How to screen crystals that contain silicon for a target minimum direct gap

In this example, the question is which of 13 crystals that contain silicon has a minimum direct gap of 5.1 eV, within 0.1 eV. We calculate the minimum direct gap for one candidate at a time, using r2SCAN in VASP. From earlier calculations we already know the mean nearest-neighbour distance of each candidate. The table lists them.

```
candidate      structure  mean nearest-neighbour distance (Å)
Si7SnC8            F-43m                                1.900
NbRhSi      half-Heusler                                2.545
ZrSiPb2O6           Amm2                                1.918
SiSn               P-3m1                                2.536
SiGe3O8             C2/m                                1.823
Si9Ge7              P3m1                                2.390
HfSi5N8             R-3m                                1.840
SiGeO4            P6_3mc                                1.622
Hf2SiSnO8          I-4m2                                1.834
TiSiGe2O8           Cmmm                                1.838
Hf2SiSnO8           Cmm2                                1.912
Zn2SiSnSb4           I-4                                2.645
SiSnSe4              I-4                                2.325
```

For crystals that contain silicon, earlier results show a common pattern: when the mean nearest-neighbour distance is larger, the minimum direct gap is mostly smaller. Let's use that to pick candidates.

1. We begin with ZrSiPb2O6. Its calculated minimum direct gap is 2.8 eV.
2. That falls short, so the next candidate is SiGe3O8, with a smaller mean nearest-neighbour distance of 1.823 Å. Its result is 3.1 eV.
3. This is too low, so a crystal with a smaller mean nearest-neighbour distance is taken next: SiGeO4, with 1.622 Å. It gives 5.1 eV.

This is the crystal we were looking for, so the search is finished.